### Selecting from crystals of space group P-3m1 by their minimum direct gaps

Among 11 crystals of space group P-3m1, we look for one whose minimum direct gap comes to 1.690 eV, allowing 0.090 eV. The minimum direct gap is obtained with TASK in GPAW 26.7.0, candidate by candidate. Relaxation of the crystal structures had been carried out with PBEsol before the present calculations. For every candidate the mean atomic mass is known in advance. The values are given below.

| candidate | mean atomic mass (u) |
|---|---|
| Rb2CuSbCl6 | 56.89 |
| SrZn2P2 | 56.07 |
| SrMg2As2 | 57.21 |
| Sc2GaN3 | 33.61 |
| CaMg2As2 | 47.71 |
| CaZn2As2 | 64.14 |
| BaCd2P2 | 84.82 |
| Pb3Se2S | 135.27 |
| GePb2S3 | 97.20 |
| Sr3ZrTi2O9 | 39.59 |
| Mg4CdSnO6 | 35.36 |

Among crystals of space group P-3m1, a higher mean atomic mass has mostly gone together with a smaller minimum direct gap in earlier results, and the search makes use of this. We begin with Rb2CuSbCl6, which gives 2.373 eV. Since the value exceeds the target, the search moves to BaCd2P2, whose mean atomic mass of 84.82 u is higher. Its result is 1.727 eV. This crystal is the one sought, and the search ends after two runs.